# Searching among crystals of space group R3 that contain oxygen for a chosen mean nearest-neighbour distance

This search runs through 12 crystals of space group R3 that contain oxygen, one calculation at a time, until one has a mean nearest-neighbour distance of 2.1870 Å, within 0.0100 Å. All calculations use PBEsol in VASP. The mean atomic mass of every candidate is already known and is listed in the table below.

```json
[
  {"candidate": "ZnGeSn2O6", "mean atomic mass (u)": 47},
  {"candidate": "GaInSn2O6", "mean atomic mass (u)": 52},
  {"candidate": "Sc2Ga3In3O12", "mean atomic mass (u)": 42},
  {"candidate": "MnFeBi2O6", "mean atomic mass (u)": 62},
  {"candidate": "CsLiBi2O6", "mean atomic mass (u)": 65},
  {"candidate": "Fe3SbO6", "mean atomic mass (u)": 39},
  {"candidate": "Li4Ta3NbO12", "mean atomic mass (u)": 43},
  {"candidate": "La2LuScO6", "mean atomic mass (u)": 59},
  {"candidate": "NaLiTaNbO6", "mean atomic mass (u)": 40},
  {"candidate": "MgTi2ZnO6", "mean atomic mass (u)": 28},
  {"candidate": "LaAlFe2O6", "mean atomic mass (u)": 37},
  {"candidate": "Na2BiSbO6", "mean atomic mass (u)": 47}
]
```

Among crystals of space group R3 that contain oxygen, a higher mean atomic mass has mostly gone together with a larger mean nearest-neighbour distance in earlier results, and the search makes use of this.

First in line is MgTi2ZnO6, with a result of 1.8910 Å. Since the value falls short, the search moves to CsLiBi2O6, whose mean atomic mass of 65 u is higher. It gives 2.1771 Å. The value now falls within the accepted range around the target, so this is the crystal the search was after.